Runs in VASP 6.6.1 with LDA are used to find the pressure at which the lattice parameter a of ZnGeN2 (P-6m2) comes to 3.2009 Å, to within 0.0030 Å. Calculations are limited to 0, 4, 8 and 12 GPa.

Starting at 12 GPa, the value comes out at 3.1711 Å. So far the result is too low. It is known that pressure usually shortens the lattice parameters. The search therefore moves to 8 GPa, which gives 3.1859 Å. A straight line through the two latest points meets the target at roughly 3.9 GPa. Next is 4 GPa, the nearest available, giving 3.2025 Å. The result is within the tolerance. The search is complete after three runs.